### Crystals that contain titanium: a search on formation energy

Which of 12 crystals that contain titanium gives a formation energy of -2.9388 eV/atom? We accept results within 0.1000 eV/atom. Calculations use PBE in VASP, one candidate at a time. Earlier calculations give the mean nearest-neighbour distance of each candidate. The table below lists them.

```
candidate   structure  mean nearest-neighbour distance (Å)
TiO2           P6_222                               1.8217
BaTi2SnO6        I4mm                               2.0019
TiFeNiPt         Pmmm                               2.6321
LuTiSO6          P312                               1.8489
Zr2TiWSi8        C222                               2.5815
Ti2NbRu4Mo       Pmmm                               2.6586
TiMnHg2O6      P4/mmm                               2.0639
ZrTiGeO6         P3m1                               2.0391
TiTa2NbO8        Cmmm                               2.0309
TiTaO4         I4_1md                               2.0025
TiV2WO8          C2/m                               1.9572
TiSnPb2O6         R3m                               2.0882
```

The choice is guided by earlier results for crystals that contain titanium. They show that a larger mean nearest-neighbour distance mostly comes with a higher formation energy.

1. Candidate 1 is ZrTiGeO6. It gives -2.3531 eV/atom.
2. Since the value is too high, we look for a smaller mean nearest-neighbour distance. LuTiSO6 has 1.8489 Å. It gives -2.1869 eV/atom.
3. The result for LuTiSO6 moved away from the target, against the rule of thumb. So the mean nearest-neighbour distance is not all that matters. Since the value is too high, we look for a smaller mean nearest-neighbour distance. TiO2 has 1.8217 Å. It gives -3.0345 eV/atom.

This crystal meets the target of -2.9388 eV/atom within the tolerance. We stop here, after three runs.